The question here is at which pressure the volume per atom of Nb2Si3C5 (R3m) comes to 11.51 Å³, to within 0.02 Å³. Calculations with LDA in SIESTA 5.4.2 are used to find it. We are restricted here to a fixed set of settings, namely 0, 2, 4 and 6 GPa.

The first run, at 0 GPa, gives 11.62 Å³. The result is too high. Physics helps with the next choice here: pressure lowers the volume per atom. Following this, we move to 4 GPa, which gives 11.41 Å³.

Fitting a straight line to the last two points, we expect the target at roughly 2.1 GPa. The closest available choice, 2 GPa, yields 11.51 Å³. With this, the target of 11.51 Å³ is met within the tolerance, and we stop.

Let us collect the runs from this section in one table, keeping the order in which they were done.

| pressure (GPa) | volume per atom (Å³) |
|---|---|
| 0 | 11.62 |
| 4 | 11.41 |
| 2 | 11.51 |